We're searching for the pressure that gives CsLuC2O6 (C2/c) an electronic permittivity of 2.83, plus or minus 0.03, by running PBEsol in VASP at several settings. The set of possible runs is limited to 0, 5, 10 and 20 GPa.

So first we try 20 GPa. That gives 3.47. So the opening run was at the edge of the range, and it gave too high a value. There is no room to go further out, which means every remaining candidate is on one side. We take 10 GPa next and get 3.27. That step went the right way, but not far enough, so we go further, to 5 GPa. It gives 3.16. We moved in the right direction but fell short, so the next run is further on, at 0 GPa, giving 2.85. That meets the target of 2.83 within the tolerance. The search took four runs in total.

The table below gathers the runs we just walked through, listed in the order they were done.

\begin{tabular}{lr}
\hline
pressure (GPa) & electronic relative permittivity \\
\hline
20 & 3.47 \\
10 & 3.27 \\
5 & 3.16 \\
0 & 2.85 \\
\hline
\end{tabular}